At what thickness of a film with (001) faces does the mean nearest-neighbour distance of NiSi (P2_13) come to 2.3096 Å, to within 0.0001 Å? I looked for it with PBEsol, run in VASP. At the moment the only settings I can compute are 4.5, 6.7, 8.9 and 11.2 Å.

The first run, at 11.2 Å, gives 2.3099 Å. Since the first run already used a setting at the end of the range, there was nowhere to go but back. Its value had been too high. I moved to 6.7 Å. That run gives 2.2998 Å.

The target is bracketed by 6.7 Å and 11.2 Å. A run at 8.9 Å, between the two, gives 2.3096 Å. This is close enough to 2.3096 Å. The search ends after three runs.